**Searching films that contain zinc for a given work function**

Among 11 films that contain zinc, one is sought whose work function is 3.26 eV, within 0.07 eV. Each candidate is calculated in turn, using PBEsol in VASP. The table below lists the mean nearest-neighbour distance of each candidate. These values come from earlier calculations.

```
candidate,crystal structure,film,mean nearest-neighbour distance (Å)
Sc2Zn3Cd3(0001),–,"10 Å, Zn at the surface",2.810
ZnAl2(10-10),CdI2 type,9.7 Å,2.688
ZnNiS4(010),P2_1/c,5.7 Å,2.176
CaHfZnIr(110),F-43m,7.0 Å,2.728
LaZn2(110),Imma,5.9 Å,2.713
ZnIrRuSn(110),P4mm,4.4 Å,2.600
Mg2Zn(001),–,"14 Å, Mg at the surface",2.764
ZnAg3(111),Cu3Au type,4.6 Å,2.759
Zn3Cu3Si2(100),–,"7 Å, Zn at the surface",2.490
GdZn(110),CsCl type,5.0 Å,2.956
ZnPt3(111),–,"9 Å, Zn at the surface",2.702
```

For films that contain zinc, a larger mean nearest-neighbour distance mostly goes with a smaller work function. The search uses this as a guide.

ZnNiS4(010) is the first candidate. Its work function is 5.09 eV. The value is too high. So the search moves to a larger mean nearest-neighbour distance. The next candidate is ZnPt3(111) (2.702 Å), which gives 5.32 eV. This is further from the target than before, although the rule of thumb said otherwise. The case of ZnPt3(111) shows that the mean nearest-neighbour distance is not all that counts. The search goes on. Since the value is too high, the next candidate should have a larger mean nearest-neighbour distance. We take GdZn(110), with 2.956 Å, which gives 3.31 eV. This is the crystal that was looked for. The search ends here.